This brief looks for the biaxial strain in the (001) plane at which CrWSi2Ge2 (Amm2) has a volume per atom of 13.944 Å³, to within 0.040 Å³. The calculations use SevenNet-0 and are run with SevenNet 0.13.0. For reference, the available settings are 0, +1, +2 and +3 %, and no others.

The search starts at 0 %, with a result of 13.832 Å³. So far the result is too low, and stretching a crystal usually gives it more volume. The search therefore continues with +1 %, and the value becomes 14.014 Å³. The search stops here with no setting found. The target of 13.944 Å³ falls between the results for the neighbouring settings 0 % and +1 %, but both miss the tolerance. The closest result is 14.014 Å³, for +1 %. Between them, a straight line reaches the target at about +0.6 %.